At what share of Hg replaced by Ag does the density of states near the Fermi level of ScZrHg6 (P-6m2) come to 0.515 states/eV per atom, give or take 0.010 states/eV per atom? This search answers the question with r2SCAN calculations run in the unnamed code. Runs are available at 0, 16.7, 50, 83.3 and 100 % and at no other settings.

The first run, at 83.3 %, gives 0.645 states/eV per atom. The result is higher than wanted. Which way to move is not yet known from one run, so the next calculation is at 16.7 %. It gives 0.565 states/eV per atom. The last step went the right way but not far enough, so the next run is at 0 %, further on. It gives 0.511 states/eV per atom. This is within the tolerance, so the search is complete. By interpolation, the setting for exactly 0.515 states/eV per atom lies at about 1.2 %.